In this exercise we ask at which thickness of a film with (11-20) faces the band gap of GaAlAs2 (P3m1) reaches 1.978 eV, within 0.040 eV. We answer the question with PBE+D3(BJ) calculations in SIESTA. The crystal structures used here had been relaxed beforehand with PBEsol. The calculations in this exercise can only be run at the following settings: 4, 8, 12 and 16 Å.

At 16 Å, where we start, the calculation gives 1.195 eV. Run one took an extreme setting and fell short. Settings on one side are all that is left. Trying 8 Å gives 1.509 eV.

The direction was right, the distance too small. Going on to 4 Å, we get 1.960 eV. That is close enough to the target of 1.978 eV, and the search stops after three runs.

The following table gathers the runs just described, keeping the order in which they were done.

```
thickness (Å),band gap (eV)
16,1.195
8,1.509
4,1.960
```